# Search over share of Al replaced by Ga for a given mean nearest-neighbour distance in AlInO3 (R3c)

Calculations with MACE-MPA-0 in MACE serve to determine the share of Al replaced by Ga at which AlInO3 (R3c) reaches a mean nearest-neighbour distance of 1.984 Å, within 0.003 Å. Calculations can be carried out only at the following settings: 0, 25, 50, 75 and 100 %.

Starting at 0 %, the result is 1.947 Å.

Because the opening run used the extreme setting and fell short of the target, the remaining options all lie on one side of it. Next in line is 50 %, with a result of 1.972 Å.

The last two runs, joined by a straight line, put the target near 74 %. 75 % is the closest available setting and gives 1.985 Å.

Here the result falls within the tolerance, which concludes the search.